At which biaxial strain in the (110) plane does the in-plane stress of MnFeNi9Pt (P4mm) reach 2.70 GPa, within 0.60 GPa? Calculations with SevenNet-0 in SevenNet 0.13.0 can answer this. Runs were possible at a fixed set of settings only. These were -2, -1, +1 and +2 %.

The search begins at -1 %, with a result of -2.93 GPa. The search tries +1 % next and gets 2.91 GPa. The reason for this choice is simple. The value was too low, and more stretching needs more tensile stress. That is within the tolerance, and the search ends. An interpolation between the runs puts the exact value of 2.70 GPa at about +0.93 %.